### Search over strain along [11-20] under uniaxial stress for a prescribed minimum direct gap of GaInSeS (R3m)

Objective: find the strain along [11-20] under uniaxial stress at which the minimum direct gap of GaInSeS (R3m) reaches 0.973 eV within 0.020 eV. Each run is a PBE+D3(BJ) calculation in VASP. Runs are available only at the following settings: -3, -1.5, 0, +1.5 and +3 %.

Run 1, at 0 %: 0.764 eV. Since the value falls short of the target and a single point gives no slope, a run at +3 % follows. Result: 0.532 eV.

The last two results, joined by a straight line, put the target near -2.7 %. The run is made at -3 %, the closest available setting, and gives 0.979 eV. This meets the target within the tolerance, which concludes the search.